## Screening of crystals of space group P-43m that contain sulfur for a specified effective electron mass

Which of the 11 crystals of space group P-43m that contain sulfur has an effective electron mass of 0.335 mₑ, within 0.050 mₑ? To answer this, candidates were calculated one after another with PBEsol in VASP. For reference, the previously calculated band gap of each candidate is given in the table.

```
candidate  band gap (eV)
Cd4Te3S             0.52
Cd4SeS3             0.84
TaCu3S4             1.89
Rb4SnS4             2.03
Rb4GeS4             2.22
Zn4Te3S             1.02
VCu3S4              1.05
Na2Cd3S4            1.35
Mg3CdS4             2.62
Zr3HfS8             0.86
NbCu3S4             1.65
```

The selection relied on a trend seen in earlier results for crystals of space group P-43m that contain sulfur, in which a larger band gap usually accompanies a larger effective electron mass.

For the first candidate, Rb4SnS4, the calculation gave 0.418 mₑ.

The result lies above the target. The next candidate, TaCu3S4, has a smaller band gap (1.89 eV) and gave 1.254 mₑ.

The calculation for TaCu3S4 moved the result in the wrong direction, showing that other factors besides the band gap play a part. The search went on. Since the value was too high, Cd4SeS3 was calculated next, its band gap of 0.84 eV being smaller. The result was 0.093 mₑ.

A straight line through the last two results places the target at a band gap of about 1.06 eV. Of the remaining candidates, VCu3S4 (1.05 eV) comes closest, and it gave 1.671 mₑ.

Joining the last two results by a straight line gives a band gap of approximately 0.87 eV for the target. The candidate nearest to this, Zr3HfS8 (0.86 eV), returned 0.363 mₑ.

As the value lies within the tolerance, this is the crystal sought, found after five runs.